**Finding a crystal with a chosen lattice parameter a among crystals of space group Fm-3m that contain indium**

Target: lattice parameter a of 7.177 Å ± 0.080 Å among 11 crystals of space group Fm-3m that contain indium. Candidates are calculated one by one with LDA in VASP.

The table lists the mean atomic mass, known beforehand, for each candidate.

| candidate | mean atomic mass (u) |
|---|---|
| CsInF3 | 61 |
| In3Au | 135 |
| Cs2InBiF6 | 70 |
| TaInGe2O6 | 54 |
| InPd7 | 107 |
| GaIn3 | 104 |
| InCu7 | 70 |
| La2InRuO6 | 59 |
| Sc6In2CN | 53 |
| InPt7 | 185 |
| In2Ni6C | 66 |

In earlier results for crystals of space group Fm-3m that contain indium, mean atomic mass and lattice parameter a mostly move in opposite directions: a higher mean atomic mass goes with a smaller lattice parameter a. The next candidate is chosen on that basis.

Run 1, TaInGe2O6: 8.013 Å. Too high. GaIn3, whose mean atomic mass is 104 u, is higher in mean atomic mass and gives 7.178 Å. That is within the tolerance around the target of 7.177 Å, so this crystal is the answer. The search took two runs.